This section looks for the biaxial strain in the (100) plane that brings the mean nearest-neighbour distance of HfPtSe4 (C2/m) to 2.5824 Å within 0.0004 Å. Each run is a vdW-DF-C09 calculation in SIESTA 5.4.2. Calculations are limited to this set: -2, -1, 0 and +1 %.

We start at 0 % and get 2.5853 Å. A value that is too high has to be corrected, and because stretching a crystal usually moves its atoms apart, the correction means going to −2 %. That run gives 2.5796 Å. A straight line through the last two runs reaches the target at about −1.0 %. The nearest setting available is −1 %, which gives 2.5824 Å. The result lies within the tolerance, which completes the search.

To keep track of what was done, the runs are summarised here in the order they were made.

\begin{tabular}{lr}
\hline
strain (\%) & mean nearest-neighbour distance (Å) \\
\hline
0 & 2.5853 \\
-2 & 2.5796 \\
-1 & 2.5824 \\
\hline
\end{tabular}